At which biaxial strain in the (0001) plane does AlN (wurtzite) attain a density of 3.30 g/cm³, within 0.01 g/cm³? The question was addressed by a series of PBEsol calculations in VASP 6.6.1. Runs can be carried out at -1, 0, +1 and +2 % and at no other settings.

An initial calculation at 0 % resulted in 3.25 g/cm³.

It is known that stretching a crystal usually lowers its density. Because the current value is too low, -1 % was chosen next, and it yielded 3.30 g/cm³.

The target of 3.30 g/cm³ is thereby met within the tolerance, and the search was stopped.